Here we search for the strain along [001] under uniaxial stress that gives V2Co3Cu3 (C2/m) a volume per atom of 11.47 Å³, with a tolerance of 0.01 Å³, by running PBE calculations in SIESTA. Runs are available at -4.5, -3, -1.5 and 0 % and at no other settings.

To begin, we try -4.5 %. The result is 11.45 Å³. A value that is too low can be corrected with some basic physics: stretching a crystal usually gives it more volume. So we move to -1.5 %. This gives 11.51 Å³. A linear estimate from the last two runs points to about -3.5 %. The nearest setting available is -3 %, and there the result is 11.47 Å³. That is within the tolerance, and no further runs are needed.

The table below lists every run described above, in the order in which it was made.

```
strain (%)  volume per atom (Å³)
-4.5                       11.45
-1.5                       11.51
-3                         11.47
```